# Selecting one of the crystals that contain chlorine by its elastic constant C44

Which of 10 crystals that contain chlorine has an elastic constant C44 of 24.82 GPa, within 0.80 GPa? We calculate the elastic constant C44 with AM05 in SIESTA, one candidate at a time. Here is the mean nearest-neighbour distance for each candidate, taken from earlier calculations.

| candidate | mean nearest-neighbour distance (Å) |
|---|---|
| KCl (rock salt) | 3.1817 |
| MgZr2As3Cl (P4/mmm) | 2.6351 |
| CsCl (CsCl type) | 3.5751 |
| PbClF (P4/nmm) | 2.7286 |
| NaCaLaCl6 (P312) | 2.7615 |
| CaClF (P4/nmm) | 2.5528 |
| LiBiCl6 (R-3) | 2.5623 |
| BaClF (P4/nmm) | 2.8398 |
| MgZr2N3Cl (P4/mmm) | 2.2248 |
| SnClF (P4/nmm) | 2.6750 |

Earlier results for crystals that contain chlorine show that a larger mean nearest-neighbour distance mostly goes with a lower elastic constant C44. This guides the choice.

1. We start with LiBiCl6. The result is 8.02 GPa.
2. This is too low. So the next crystal should have a smaller mean nearest-neighbour distance. We take MgZr2N3Cl, with mean nearest-neighbour distance 2.2248 Å. It gives 24.78 GPa.

This crystal meets the target of 24.82 GPa. The search ends after two runs.